**Finding a crystal with a target band gap among crystals of four elements**

The task is to pick, from 14 crystals of four elements, a crystal whose band gap is 5.408 eV, within 0.200 eV. The band gap is computed with HSE06@PBE in GPAW 26.7.0, one candidate after another. All structures used here come from an earlier relaxation with PBE.

As a guide, the mean atomic mass of all candidates is listed here.

```
candidate   structure  mean atomic mass (u)
TaPbAsO6         P312                 62.12
MgBe2Pb2S5       C2/m                 61.70
AlAuAsI           R3m                106.44
MgH2SeO5         C2/c                 20.59
SiGeSn2S8          C2                 49.55
CaPtB2O6          R-3                 35.28
TaAsP4O10          Pc                 33.73
AlInB4N6           Cm                 22.42
Cs2ZrWCl6       P-3m1                 75.36
CaHClO         P6_3mc                 23.13
Zn2BeHgS4        P3m1                 58.58
KNaTa2O6       P4/mmm                 52.00
Al4GaBN6           Cm                 22.71
Cs2SnICl5        I4mm                 76.52
```

To choose the next candidate, it helps that for crystals of four elements a higher mean atomic mass has mostly gone with a smaller band gap in earlier results.

For the first calculation I took TaPbAsO6. The result is 2.786 eV.

This is too low. Going to a lower mean atomic mass leads to AlInB4N6, at 22.42 u, which gives 4.140 eV.

That is too low, so the next candidate should have a lower mean atomic mass: MgH2SeO5, with 20.59 u. It gives 5.431 eV.

That is within tolerance, so this crystal is the answer to the search.